# Finding a crystal with the wanted effective hole mass among crystals that contain indium

We search 8 crystals that contain indium for one with an effective hole mass of 0.326 mₑ, within 0.010 mₑ, and calculate each candidate in turn with rev-vdW-DF2 in CP2K 2026.2. We relax the crystal structures with PBE before these calculations.

We start from the minimum direct gap of each candidate, which earlier calculations provide. These values appear in the table below.

| candidate | minimum direct gap (eV) |
|---|---|
| TaInN2F2 (P-4m2) | 1.2 |
| Al3GaIn2P2N4 (P1) | 1.4 |
| Sc3Al4InN8 (R-3m) | 1.4 |
| InPS3 (Immm) | 1.6 |
| Sc4InN5 (Immm) | 0.8 |
| Ga5InN6 (R3) | 1.1 |
| InBN2 (P3m1) | 0.8 |
| ScAl2InN4 (R-3m) | 2.3 |

The choice of candidates follows earlier results for crystals that contain indium, in which those with a larger minimum direct gap mostly show a larger effective hole mass.

First comes Sc3Al4InN8, with a result of 0.495 mₑ.

This is too high, so we move to a crystal with a smaller minimum direct gap: Ga5InN6, with 1.1 eV. It gives 0.329 mₑ.

This crystal meets the target of 0.326 mₑ, so the search ends after two runs.